This search goes through 12 crystals that contain gallium to find one with an effective hole mass of 0.53 mₑ, within 0.05 mₑ. The effective hole mass is calculated with PBEsol in VASP 6.6.1, one candidate at a time.

Before we start, let's look at the band gap of each candidate, as found in earlier calculations.

| candidate | structure | band gap (eV) |
|---|---|---|
| GaInN2 | I-42d | 0.42 |
| Al2Ga2P3Cl3 | C2 | 1.08 |
| AlGa7P8 | P3m1 | 1.32 |
| LuAlGa2S6 | R3 | 1.29 |
| Al2GaIn2As5 | Imm2 | 0.51 |
| Ga3InN4 | I-42m | 0.99 |
| YGa2BN4 | Cm | 1.12 |
| Al2GaInN4 | P-6m2 | 1.33 |
| Al2GaIn2As5 | Pm | 0.38 |
| La2GaInO6 | R-3 | 3.33 |
| Zn3GaBN4 | Cc | 0.74 |
| Ga2CdTe4 | I-4 | 1.11 |

Since earlier results for crystals that contain gallium show that a larger band gap mostly comes with a larger effective hole mass, the band gap gives us a hint about where to look.

We begin with GaInN2. Its calculated effective hole mass is 0.16 mₑ.

That falls short, so the next candidate is Al2Ga2P3Cl3, with a larger band gap of 1.08 eV. Its result is 0.54 mₑ.

This is the crystal we were looking for, so the search is finished.